Which value of the biaxial strain in the (001) plane brings CoNi4Si10 (C2/m) to the wanted density

I wanted to find the biaxial strain in the (001) plane at which CoNi4Si10 (C2/m) has a density of 4.904 g/cm³ (tolerance 0.005 g/cm³), so I ran VASP 6.6.1 with PBEsol at several settings. Any run I do has to be at one of -1, -0.5, 0, +0.5 and +1 %, as no other settings are possible.

I began with 0 %, which gave 4.953 g/cm³.

The value so far was too high. Since stretching a crystal usually lowers its density, I knew which side to go to, and the next run at +1 % gave 4.905 g/cm³. Close enough to the target, so I stopped here.